Calculations with PBEsol, run in VASP 6.6.1, were set up to find the biaxial strain in the (0001) plane at which the mean nearest-neighbour distance of Ti (hcp) reached 2.8263 Å, give or take 0.0005 Å. Only a fixed set of settings was available for the simulations: 0, +0.8, +1.6 and +2.4 %.

At 0 %, the starting point, the result was 2.8347 Å. Since the first run, at one end of the settings, had landed too high, the remaining candidates all lay on one side of it. The calculation at +0.8 % followed and returned 2.8299 Å.

The last two runs, joined by a straight line, pointed to roughly +1.40 %. At +1.6 %, the closest setting on offer, the result was 2.8266 Å. This matched 2.8263 Å closely enough, and the search was complete.